**Looking through tellurium-doped crystals for a wanted change in volume per atom**

Using PBEsol in the unnamed plane-wave code, calculate the change in volume per atom of 9 tellurium-doped crystals one by one until one comes to 2.63 % within 0.08 %. The candidates and their distances to the site's neighbours, known from earlier runs:

| candidate | crystal structure | defect | mean distance to neighbours (Å) |
|---|---|---|---|
| InSb | wurtzite | Te-doped, cell of 36 atoms | 2.94 |
| Cu3PS4 | Pmn2_1 | Te-doped, cell of 32 atoms | 2.48 |
| Ag2HgSnSe2S2 | C2 | Te-doped, cell of 32 atoms | 2.76 |
| GaInSb2 | Cm | Te-doped, +2% biaxial strain in the (11-20) plane, cell of 36 atoms | 2.88 |
| ScZrAgSe4 | Imma | Te-doped, cell of 56 atoms | 2.82 |
| Cu2GeS3 | Imm2 | Te-doped, cell of 30 atoms | 2.57 |
| Ga3InP4 | Amm2 | Te-doped, cell of 32 atoms | 2.71 |
| MgCdSi2As4 | I-4 | Te-doped, cell of 40 atoms | 2.74 |
| Ga2Se2S | Imm2 | Te-doped, cell of 45 atoms | 2.61 |

For tellurium-doped crystals, a larger distance to the site's neighbours has mostly gone with a smaller change in volume per atom in earlier results. This guides the choice here.

Began with Te-doped Ga2Se2S and got 1.18 %. Result below target. Next candidate Te-doped Cu3PS4, whose distance to the site's neighbours of 2.48 Å is smaller. It gives 2.72 %. That is above the target. Moved to a larger distance to the site's neighbours with Te-doped Cu2GeS3, at 2.57 Å. Result: 2.59 %. This crystal meets the target of 2.63 %. Search ended after three runs.